Finding the thickness of a film with (001) faces that gives Sr3SiO (Pnma) a target ionisation energy

Here I determine, with PBEsol calculations in the unnamed code, the thickness of a film with (001) faces at which Sr3SiO (Pnma) has an ionisation energy of 1.904 eV within 0.030 eV. Only the settings 3.5, 7, 10.6 and 14.1 Å can be calculated here.

The run at 7 Å comes first and gives 1.979 eV. Too high so far. Since a single run does not fix the direction, I run at 3.5 Å as well and get 2.484 eV. That moved away from the target, so the next run is at 10.6 Å, on the other side, with 1.884 eV. This is within the tolerance, so I stopped after three runs.

Here is the complete set of runs, in the sequence in which I performed them.

\begin{tabular}{lr}
\hline
thickness (Å) & ionisation energy (eV) \\
\hline
7 & 1.979 \\
3.5 & 2.484 \\
10.6 & 1.884 \\
\hline
\end{tabular}